### Finding the strain along [1-100] under uniaxial stress that gives TaN (WC type) a chosen volume per atom

Target: a volume per atom of 11.21 Å³ ± 0.01 Å³ for TaN (WC type). Setting varied: strain along [1-100] under uniaxial stress. Method: revPBE, run in GPAW 26.7.0. The accessible settings are limited to 0, +0.8, +1.6 and +2.4 %.

First run: 0 %, giving 11.05 Å³. So far the value is too low, and stretching a crystal usually gives it more volume. Hence the next run uses +0.8 %. Result: 11.10 Å³. A linear estimate from the last two runs gives about +2.56 %. The next run uses the nearest setting, +2.4 %, and gives 11.21 Å³. That is within the tolerance. The search stops here, after three runs.